Which of 9 crystals of space group Pmm2 has a band gap of 1.5 eV, within 0.1 eV? The candidates were calculated one at a time with vdW-DF-C09 in SIESTA to answer this. The geometries were taken from an earlier relaxation with PBEsol. For every candidate, the table below gives the mean atomic mass, which was known beforehand.

```
candidate    mean atomic mass (u)
MnFe2Pd4Pt5                 130.6
Sr2ZrTiO6                    41.0
FeCoNi2                      58.0
MnFe2Ni5Pd4                  73.8
Ba2TaBiO6                    76.1
Sr2ZrPbO6                    57.0
K2CaTiO4                     28.8
BaMg2PbSb                   103.0
Fe3Co4Pd4Pt                  85.3
```

For crystals of space group Pmm2, previous results indicate that the band gap is mostly smaller when the mean atomic mass is higher, and the search made use of this.

1. The first calculation, for BaMg2PbSb, gives a band gap of 0.0 eV.
2. The value is too low, which points to a crystal with a lower mean atomic mass, and Sr2ZrPbO6, whose mean atomic mass is 57.0 u, yields 0.9 eV.
3. Since the result lies below the target, the next candidate has a lower mean atomic mass. It is Sr2ZrTiO6, at 41.0 u, and it gives 2.5 eV.

After three runs, the search closes without finding the crystal. The rule that guided it, applied to the values obtained, calls for a mean atomic mass from 41.0 u to 57.0 u, but no remaining candidate has a mean atomic mass in that range. The closest value came from Sr2ZrPbO6, which gave 0.9 eV.